The goal was to identify which of 10 films that contain magnesium has a surface energy of 0.898 J/m² to within 0.040 J/m². For this purpose, the surface energy was calculated with PBEsol in VASP 6.6.1, one candidate after another.

The table below lists the mean nearest-neighbour distance of each candidate, as known from earlier calculations.

```
candidate	crystal structure	film	mean nearest-neighbour distance (Å)
Mg4ZnO5(110)	C2/m	11.3 Å	1.9997
Mg3Pd(111)	Cu3Au type	7.2 Å	2.8209
MgZnO2(110)	P4/mmm	10.6 Å	2.1113
MgCd3(0001)	P6_3/mmc	7.5 Å	3.0612
MgAlGaO4(11-20)	R3m	7.9 Å	1.8940
YbMg2Sb2(0001)	P-3m1	14.8 Å	2.8726
MgScGaO4(11-20)	R3m	4.9 Å	1.9304
MgCd2Te2Se(010)	Cm	11.2 Å	2.6452
MgHg2(110)	I4/mmm	10.8 Å	2.9191
MgCd2S3(010)	Imm2	12.2 Å	2.4540
```

Earlier results for films that contain magnesium show that those with a larger mean nearest-neighbour distance mostly have a lower surface energy, and this trend guided the choice among the candidates.

The search started with Mg4ZnO5(110), whose surface energy comes out as 2.405 J/m². The value exceeds the target, and we therefore selected MgCd3(0001), whose mean nearest-neighbour distance of 3.0612 Å is larger. Its calculation gives 0.579 J/m². A straight line through the last two results puts the target at a mean nearest-neighbour distance of about 2.8758 Å. Of those left, YbMg2Sb2(0001) comes nearest (2.8726 Å), and it gives 0.594 J/m². This is below the target, so we turned to a crystal with a smaller mean nearest-neighbour distance, namely Mg3Pd(111) (2.8209 Å), which gives 0.916 J/m². This crystal is therefore the one sought, and the search ended after four runs.